**Biaxial strain in the (100) plane required for a given volume per atom of Fe3CoNi8 (Pmmm)**

Problem: find the biaxial strain in the (100) plane at which the volume per atom of Fe3CoNi8 (Pmmm) reaches 10.355 Å³ within 0.010 Å³. The volume per atom is calculated with PBEsol in VASP. The set of permitted settings is restricted to -2.25, -1.5, -0.75 and 0 %.

A first calculation at 0 % returns 10.571 Å³. Present result: too high. Relevant relation: stretching a crystal usually gives it more volume. Next setting: -0.75 %. Result at -0.75 %: 10.502 Å³. From the last two runs a linear estimate gives about -2.35 %, so the next run is at -2.25 %, the nearest setting to it. It returns 10.355 Å³. The tolerance is met, and no further runs are needed. The search took three runs.

Every run from the preceding description appears in the table below, in sequence.

```
strain (%)  volume per atom (Å³)
0                         10.571
-0.75                     10.502
-2.25                     10.355
```